The question here is which of 10 crystals of space group Cm reaches a minimum direct gap of 3.59 eV, within 0.20 eV. Candidates are calculated one after the other with r2SCAN+D3(BJ)-ATM, using the unnamed code. The crystal structures had been relaxed with r2SCAN before these calculations were made.

Each candidate's mean atomic mass was available from the start and is listed below.

| candidate | mean atomic mass (u) |
|---|---|
| La2SiGeO7 | 45 |
| AlGaIn2P4 | 56 |
| AlInBAs3 | 63 |
| Zn4Cd2Te3S3 | 80 |
| Al2SiGeO7 | 24 |
| Sc2SiGeO7 | 28 |
| CuAg2C3S3N3 | 38 |
| Ga2SiGeO7 | 32 |
| AlInBP3 | 41 |
| In2SiGeO7 | 40 |

Within crystals of space group Cm, previous results show an opposite trend between the two properties: as the mean atomic mass increases, the minimum direct gap mostly decreases. The next candidate is chosen with this in mind.

First, CuAg2C3S3N3 is calculated. Its minimum direct gap is 2.75 eV. To bring the result up, the search picks a crystal with a lower mean atomic mass: Sc2SiGeO7 (28 u). It gives 5.18 eV. Drawing a straight line through the last two points gives a mean atomic mass of roughly 35 u for the target, and the nearest remaining candidate, Ga2SiGeO7 (32 u), yields 3.57 eV. This crystal meets the target of 3.59 eV, which ends the search.